The task is to find, among 8 crystals that contain hafnium, one whose formation energy equals -1.2817 eV/atom within 0.0700 eV/atom. Calculations with r2SCAN+D3(BJ) in the unnamed code are done one candidate at a time. Below, the candidates appear with their known mean atomic mass.

```
candidate      structure  mean atomic mass (u)
HfSeS               C2/m                 96.51
HfSiO4          I4_1/amd                 45.10
Hf2GeN4            I-42d                 69.38
HfGeO4              Cmmm                 52.52
Hf2WMoSe3S5           Pm                 86.17
Zr2HfTe2Se2S2         C2                 93.13
HfSn3S8            P-4m2                 65.92
NaHf2HO5              Cm                 51.22
```

The choice is guided by a trend. For crystals that contain hafnium, those with a higher mean atomic mass mostly show a higher formation energy.

First, HfGeO4 is calculated. Its formation energy is -2.7484 eV/atom. This is too low. The next candidate should have a higher mean atomic mass. We take Hf2WMoSe3S5, with a mean atomic mass of 86.17 u. It gives -1.0886 eV/atom. The value is too high. A lower mean atomic mass is called for, so Hf2GeN4 comes next (69.38 u). The result is -1.2453 eV/atom. The result matches the target of -1.2817 eV/atom. This crystal is the one sought.